The in-plane stress of ZnCoTe2 (P3m1) depends on the biaxial strain in the (11-20) plane. We seek the setting that gives −1.0 GPa, within 0.1 GPa, using calculations with MACE-MPA-0 in MACE. Calculations are available only at the following settings: -1.5, -0.75, +0.75 and +1.5 %.

The calculation at +0.75 %, our starting point, gives 0.5 GPa.

We know from physics that more stretching needs more tensile stress. With the present value too high, the appropriate next setting is −0.75 %, and the calculation there gives −0.5 GPa.

A straight line through the last two runs reaches the target at about −1.50 %. The nearest available setting is −1.5 %, which gives −1.0 GPa.

This agrees with the target within the tolerance, and the search concludes.